# Finding the biaxial strain in the (001) plane that gives InP (zinc blende) the wanted density

The task is to find out at which biaxial strain in the (001) plane the density of InP (zinc blende) equals 4.846 g/cm³, within 0.007 g/cm³, using calculations with Vashishta in LAMMPS. One practical point before we go on: calculations can be done only at -1.2, 0, +1.2 and +2.4 %.

Our first run is at +1.2 %. It gives 4.743 g/cm³. Our result is too low, so we need to move the setting. We know that stretching a crystal usually lowers its density. That points us to 0 %, which gives 4.792 g/cm³. A linear estimate based on the last two runs points to about -1.3 %. At -1.2 %, the nearest available setting, the result is 4.843 g/cm³. That is close enough to the target of 4.846 g/cm³, so the search stops here after three runs.

Below you will find all of the runs above, listed in the order in which they were done.

```
strain (%)  density (g/cm³)
1.2                   4.743
0                     4.792
-1.2                  4.843
```